Which of 11 films with (10-10) faces has a surface energy of 2.752 J/m², within 0.080 J/m²? The surface energy is calculated with PBEsol in Quantum ESPRESSO, one candidate at a time. From previous calculations, the mean nearest-neighbour distance of each candidate is as follows.

```
candidate	crystal structure	film	mean nearest-neighbour distance (Å)
Pt2Si(10-10)	P-62m	16.9 Å	2.41
ZnAu(10-10)	NiAs type	10.2 Å	2.58
BaCl2(10-10)	P-62m	20.8 Å	3.07
Al6SbAs3P2(10-10)	P31m	12.0 Å	2.40
VSe(10-10)	NiAs type	12.7 Å	2.50
NiPd(10-10)	R-3m	5.4 Å	2.48
NiTe(10-10)	NiAs type	3.4 Å	2.58
Ta2WN3(10-10)	P-62m	17.9 Å	2.03
LiCdCu2(10-10)	P6_3/mmc	11.0 Å	2.47
Ta2NbC3(10-10)	P-3m1	5.4 Å	2.04
TiMoN2(10-10)	P-3m1	7.4 Å	2.07
```

Earlier results for films with (10-10) faces show that those with a larger mean nearest-neighbour distance mostly have a lower surface energy. Used this to choose the next candidate. Run 1: LiCdCu2(10-10), with a surface energy of 1.346 J/m². Result below target. Next candidate TiMoN2(10-10), whose mean nearest-neighbour distance of 2.07 Å is smaller. It gives 2.311 J/m². Since the last result is too low, tried Ta2WN3(10-10) (a smaller mean nearest-neighbour distance, 2.03 Å) and got 2.737 J/m². This crystal meets the target of 2.752 J/m². Search ended after three runs.